### Finding the right biaxial strain in the (100) plane for a target density in YScInN3 (I4mm)

At which biaxial strain in the (100) plane does the density of YScInN3 (I4mm) come to 6.323 g/cm³, within 0.010 g/cm³? I tried to answer this with PBEsol calculations in SIESTA. Only the following settings could be computed: -3, -2, -1 and 0 %.

I began with −2 %, which gives 6.412 g/cm³. So far the value was too high. It is well established that stretching a crystal usually lowers its density, so the next setting to try was 0 %, and it gave 6.231 g/cm³.

Fitting a straight line to the last two runs points to about −1.0 %. The nearest setting, −1 %, gives 6.322 g/cm³. This is within the tolerance, so the search is over.